Here we search for the biaxial strain in the (010) plane that brings the volume per atom of Sc4AlN5 (C2/m) to 11.309 Å³ within 0.030 Å³, using PET-OMat-S in UPET. Keep in mind that runs are possible only at -2, -1, 0, +1 and +2 %.

The first run, at 0 %, gives 10.970 Å³.

The current value is too low, and since stretching a crystal usually gives it more volume, we choose +2 % for the next run. It yields 11.318 Å³. With this, we are within the tolerance of the target, and no further runs are needed.